## Crystals that contain ruthenium screened for a target bulk modulus

From a set of 10 crystals that contain ruthenium, a crystal with a bulk modulus of 214.76 GPa (tolerance 6.00 GPa) is sought. The calculations are carried out with MACE-MPA-0 in MACE, for one candidate at a time. Earlier calculations provide the formation energy for every candidate, as given in the following table.

| candidate | formation energy (eV/atom) |
|---|---|
| TaRuSe4 (P2_1/c) | −0.35 |
| Ta2Ni3Ru2Si8 (R3m) | −0.29 |
| TaNbRu3W (P4mm) | −0.13 |
| HfRuB (P-62m) | −0.74 |
| TiTaRuW (F-43m) | −0.12 |
| CoIrRu (P3m1) | 0.10 |
| Ni4Ru4Si5Ge3 (Pm) | −0.44 |
| TaNbMn2Ru4 (R-3m) | −0.25 |
| CoIrRu2 (P3m1) | 0.04 |
| Ba4TiRuSn2O12 (I4/mmm) | −2.43 |

Earlier results for crystals that contain ruthenium show that those with a higher formation energy mostly have a higher bulk modulus. This trend guides the choice of the next candidate. The first candidate is TiTaRuW, whose bulk modulus comes out as 271.22 GPa. That is too high, so the next candidate has a lower formation energy: HfRuB, at −0.74 eV/atom. It gives 216.01 GPa. With this result inside the tolerance, the crystal sought has been found after two runs.